Search over biaxial strain in the (110) plane for the wanted maximum atomic spin moment of Mn2AlGaGe2 (P4mm)

We want the biaxial strain in the (110) plane at which the maximum atomic spin moment of Mn2AlGaGe2 (P4mm) comes to 1.76 μB, give or take 0.01 μB, and we are finding it with PBEsol in VASP. Only -2.4, -1.6, -0.8 and 0 % are open to us as settings for the runs.

The first run, at -2.4 %, gives 1.62 μB. A value that is too low from the very end of the range narrows things down to one side. Our next run therefore used -0.8 %, and it returned 1.73 μB. Following a straight line through the last two runs, the target should be near -0.36 %. At 0 %, the nearest setting available, we get 1.77 μB. This meets the target of 1.76 μB within the tolerance, and the search is finished.

All runs from this round are collected below, oldest first.

```
strain (%)  max. spin moment of an atom (μB)
-2.4                                    1.62
-0.8                                    1.73
0                                       1.77
```